## A search among indium vacancies for a given defect formation energy

We search 10 indium vacancies for a defect formation energy of 2.80 eV. The tolerance is 0.20 eV. Candidates are calculated one after the other with SevenNet-l3i5+D3(BJ) in SevenNet 0.13.0. Known values of outward shift of the neighbours from earlier calculations:

\begin{tabular}{lrrr}
\hline
candidate & crystal structure & defect & mean outward shift of neighbours (Å) \\
\hline
AlGaIn2O6 & Cm & In vacancy (6-fold site), cell of 29 atoms & 0.1 \\
YScInN3 & Pmmm & In vacancy (site 2 of 2), cell of 23 atoms & 0.1 \\
InSb & zinc blende & In vacancy, cell of 31 atoms & -0.4 \\
In3AsP2 & I-4m2 & In vacancy (next to 4 P), cell of 29 atoms & -0.2 \\
AlIn5N6 & P3m1 & In vacancy (site 2 of 5), cell of 35 atoms & 0.1 \\
AlInSbAs & R3m & In vacancy, cell of 27 atoms & -0.4 \\
In2SeS & Cm & In vacancy (site 1 of 6), cell of 35 atoms & -0.4 \\
In6Se5S & Cm & In vacancy (site 2 of 6), cell of 35 atoms & -0.8 \\
In3As2P & P3m1 & In vacancy (next to 3 As and 1 P), cell of 23 atoms & -0.3 \\
GaInCu2O4 & Pmma & In vacancy, cell of 31 atoms & 0.0 \\
\hline
\end{tabular}

Earlier results for indium vacancies show that a larger outward shift of the neighbours mostly goes with a higher defect formation energy. This guides the choice.

First, the In vacancy in YScInN3: the defect formation energy is 4.89 eV. This is too high, so a crystal with a smaller outward shift of the neighbours is next: the In vacancy in In3AsP2, with -0.2 Å. It gives 2.92 eV. The result is close enough to 2.80 eV, so this is the crystal looked for.